**Searching crystals of space group Pmn2_1 for a given mean nearest-neighbour distance**

Among 10 crystals of space group Pmn2_1, which one has a mean nearest-neighbour distance of 2.77 Å to within 0.01 Å? I find out by calculating candidates one by one with PBEsol, in VASP 6.6.1. For every candidate I already have the mean atomic mass, as the following table shows.

```
candidate  mean atomic mass (u)
NiIrSiGe                   87.9
CoPtSi2                    77.5
CdSnO2                     65.8
InPd2Bi                   134.2
NbAlO4                     30.6
CoAgGe2                    78.0
GaCuS2                     49.3
AlSbAsP                    63.7
InPd2As                   100.6
NiRuSiGe                   65.1
```

In earlier results for crystals of space group Pmn2_1, crystals with a higher mean atomic mass mostly had a larger mean nearest-neighbour distance. I rely on this when picking the next candidate.

I start with InPd2As and obtain 2.58 Å. Since the result lies below the target, I choose a candidate with a higher mean atomic mass. It is InPd2Bi (134.2 u), and the result is 2.77 Å. So this is the crystal the search was meant to find.